# Finding the biaxial strain in the (0001) plane at which YTe (WC type) reaches a target volume per atom

This section seeks the biaxial strain in the (0001) plane that brings the volume per atom of YTe (WC type) to 29.561 Å³, within 0.060 Å³. The calculations are done with PBE in GPAW. Only the settings 0, +0.75, +1.5 and +2.25 % were available for the runs.

A first run is made at 0 % and gives 29.429 Å³.

It is known that stretching a crystal usually gives it more volume. With the present value too low, the next run therefore uses +0.75 %, which yields 29.733 Å³. No setting reaches the target. The neighbouring settings 0 % and +0.75 % give results on either side of 29.561 Å³, but neither lies within the tolerance. The closer of the two is 0 %, with 29.429 Å³. A straight line between the two results reaches the target at about +0.33 %.